### The pressure at which Ba2ZrSnO6 (Fm-3m) reaches a target volume per atom

Runs with r2SCAN+rVV10 in the unnamed plane-wave code are used to find the pressure at which Ba2ZrSnO6 (Fm-3m) has a volume per atom of 13.98 Å³, to within 0.02 Å³. Calculations are available only at the following settings: 0, 1.5, 3 and 4.5 GPa.

A first calculation at 1.5 GPa gives 14.20 Å³.

Because pressure lowers the volume per atom, a value that is too high points the search towards 3 GPa, where the result is 14.09 Å³.

A linear estimate based on the last two runs gives about 4.5 GPa. Taking the nearest available setting, 4.5 GPa, the result is 13.97 Å³.

This is within the tolerance, and the search ends after three runs.